Using VASP with PBE, we calculate the density of 11 crystals of space group P4/nmm one at a time, until one reaches 4.56 g/cm³ within 0.30 g/cm³.

The table below lists the mean atomic mass of each candidate, which is already known.

| candidate | mean atomic mass (u) |
|---|---|
| VH | 25.98 |
| TbOsB | 119.99 |
| CaGaF3 | 33.36 |
| Te2O | 90.40 |
| EuAgSeF | 89.45 |
| Cu2Re | 104.43 |
| GaSn4S3 | 80.09 |
| Ta2C | 124.64 |
| Ge2Cl | 60.24 |
| DyMgF | 68.60 |
| WS2 | 82.65 |

The choice is guided by earlier results for crystals of space group P4/nmm: where the mean atomic mass is higher, the density is mostly higher as well.

We start with WS2, which gives 8.40 g/cm³.

With the result too high, we turn to Ge2Cl, which has a lower mean atomic mass (60.24 u). Result: 4.51 g/cm³.

With this result, the crystal that was looked for is found after two runs.